Searching over the biaxial strain in the (001) plane for a wanted mean nearest-neighbour distance of LaLuAl2O6 (I-42m)

The mean nearest-neighbour distance of LaLuAl2O6 (I-42m) depends on the biaxial strain in the (001) plane. We look for the biaxial strain in the (001) plane that gives 1.9865 Å, within 0.0007 Å. For this we run PBEsol calculations in VASP. The runs are limited to -2, -1, 0, +1 and +2 %.

A first run at 0 % gives 1.9827 Å. Our value is too low. It is known that stretching a crystal usually moves its atoms apart. This points to +1 % as the next setting. With +1 %, the value is 1.9846 Å.

By a straight line through the last two points, the target lies at about +2.0 %. We run at +2 %, the nearest setting. This gives 1.9870 Å. The tolerance is met. The search took three runs in total.

Here are all of these runs in one table. The first row is the earliest run.

```json
[
  {"strain (%)": 0, "mean nearest-neighbour distance (Å)": 1.9827},
  {"strain (%)": 1, "mean nearest-neighbour distance (Å)": 1.9846},
  {"strain (%)": 2, "mean nearest-neighbour distance (Å)": 1.9870}
]
```